**Tuning the density of CaSe2 (I4/mmm) through the strain along [001] under uniaxial stress**

We searched for the strain along [001] under uniaxial stress that gave CaSe2 (I4/mmm) a density of 4.51 g/cm³, within 0.01 g/cm³. The calculations used PBEsol+D3 in SIESTA 5.4.2. Runs were possible only at 0, +1, +2 and +3 %.

The first run was at 0 %. It gave 4.55 g/cm³. So far the result was too high. It is known that stretching a crystal usually lowers its density. That pointed to +2 % as the next setting. The run gave 4.46 g/cm³. The linear estimate from the last two runs was about +0.9 %. The nearest setting we could use was +1 %. There the value was 4.51 g/cm³. The result was close enough to the target of 4.51 g/cm³. The search ended after three runs.

All runs described above are collected here, in the order in which they were done.

```
strain (%)  density (g/cm³)
0                      4.55
2                      4.46
1                      4.51
```